Selection of a crystal by degree of spin polarisation near the Fermi level from crystals that contain silver

Among 12 crystals that contain silver, the search looks for a degree of spin polarisation near the Fermi level of 34.5 %, allowing 3.0 %. Each candidate is calculated separately with PBEsol in GPAW.

Previous calculations provide the following mean nearest-neighbour distance for the candidates.

```
candidate	structure	mean nearest-neighbour distance (Å)
CoAg3	Pmmm	2.7204
K2CoAgF6	Fm-3m	2.1739
MnGaAgPt	F-43m	2.6865
CoAgBr2	R3m	2.4431
Ti3Ag5	P4/mmm	2.7884
Ti2AgPd	Pmm2	2.7483
CoCuAgSn	F-43m	2.6721
AlCoAgRu	F-43m	2.6050
Co2AgSn	Pmm2	2.6471
FeAg3	Pmm2	2.7333
TiCo6AgC2	P4/mmm	2.0147
MnAg2Sn	Heusler	2.8406
```

The choice of the next candidate follows a trend from earlier results for crystals that contain silver: where the mean nearest-neighbour distance is larger, the degree of spin polarisation near the Fermi level is mostly lower.

For Ti3Ag5, the first candidate, the degree of spin polarisation near the Fermi level is 2.2 %. Too low. A crystal with a smaller mean nearest-neighbour distance is chosen, CoAgBr2 (2.4431 Å), and gives 96.8 %. The last two results define a straight line that reaches the target at a mean nearest-neighbour distance of about 2.6705 Å. The next candidate, CoCuAgSn (2.6721 Å), gives 32.3 %. With this result inside the tolerance, the crystal is identified and the search is complete after three runs.